Which biaxial strain in the (10-10) plane gives Al2AsP (P3m1) a volume per atom of 23.0 Å³, to within 0.1 Å³? Runs with PBE in VASP settle the question. You can run the calculation only at -1.5, 0, +1.5 and +3 %.

The first run, at 0 %, gives 22.2 Å³. The current value is too low. From physics we know that stretching a crystal usually gives it more volume, so +1.5 % is the sensible next choice. It yields 22.6 Å³. A linear estimate from the last two runs points to about +3.0 %. You take the closest setting, +3 %, and get 23.1 Å³. With this result the search is complete.